### Locating a wanted band gap among crystals that contain scandium

Which of 11 crystals that contain scandium has a band gap of 4.8 eV, within 0.1 eV? The band gap is calculated with PBE in VASP, one candidate at a time. Values of the mean nearest-neighbour distance for all candidates come from earlier calculations and are shown here.

```
candidate	structure	mean nearest-neighbour distance (Å)
Sc4GaN5	C2/m	2.2198
Sc2AgS4	I4/mmm	2.3386
ScInSiGeO7	P1	1.7698
Y2Sc9GaN12	C2/m	2.2433
ScZn2CuSe4	I-42m	2.4811
ScNbPb2O6	Amm2	2.0435
Sc4InN5	I4/m	2.2146
Sc2Si2B	I4/mmm	2.2112
Sc3AlGa2B2N8	C2	1.7666
CsScTeSe	Fmmm	2.9384
CaSc2Si2O8	P-3c1	1.7478
```

Since earlier results for crystals that contain scandium show that those with a larger mean nearest-neighbour distance mostly have a smaller band gap, the mean nearest-neighbour distance of each candidate offered a guide to where its band gap would lie.

For the first candidate, Sc4InN5, the calculated band gap is 1.0 eV.

This is too low, so a crystal with a smaller mean nearest-neighbour distance is next: CaSc2Si2O8, whose mean nearest-neighbour distance is 1.7478 Å. It gives 4.8 eV.

The search ends here, as this crystal is the one that was looked for.